Candidates: 13 crystals of space group Pmm2. Target minimum optical phonon frequency 74.8 cm⁻¹ ± 4.0 cm⁻¹. One calculation per candidate, r2SCAN, GPAW 26.7.0. Candidates with their mean nearest-neighbour distance, as calculated before:

```
candidate    mean nearest-neighbour distance (Å)
MgHgTeSe                                    2.68
TaCd2SbAs4                                  2.56
MgCdTeSe                                    2.67
Si3Ge4Sn                                    2.43
ZnGeCS                                      2.07
MgMnTeSe                                    2.62
Zn3HgTe2Se2                                 2.55
MgZnTeSe                                    2.56
TaNb3As2P2                                  2.56
ScCuTeS                                     2.46
TaNb3Bi2As2                                 2.71
SiGe                                        2.39
B4SbAsP2                                    2.03
```

The choice of candidates relies on earlier results for crystals of space group Pmm2, in which a larger mean nearest-neighbour distance has mostly come with a lower minimum optical phonon frequency.

1. Began with MgHgTeSe, which gives 27.0 cm⁻¹.
2. Below target, so smaller mean nearest-neighbour distance next: SiGe, mean nearest-neighbour distance 2.39 Å, gives 77.4 cm⁻¹.

This crystal fits. No further candidates checked.